**Finding the pressure that gives ZrSiC2 (R3m) a target lattice parameter a**

The goal is a lattice parameter a of 3.251 Å, within 0.003 Å, for ZrSiC2 (R3m), and the setting we vary is the pressure. All runs use MACE-MPA-0+D3(BJ) in MACE. The settings open to us are 0, 2.5, 5 and 7.5 GPa, and no runs are possible in between.

At 0 GPa, the first calculation yields 3.303 Å. Our current value is too high. Physics points the way here: pressure usually shortens the lattice parameters. Following that, we moved to 2.5 GPa and obtained 3.285 Å. A straight line through the last two runs reaches the target at about 7.2 GPa. The nearest available setting is 7.5 GPa, and it gives 3.252 Å. The result is within the tolerance, which completes the search after three runs.

The table below lists every run described above, in the order they were carried out.

```
pressure (GPa)  a (Å)
0               3.303
2.5             3.285
7.5             3.252
```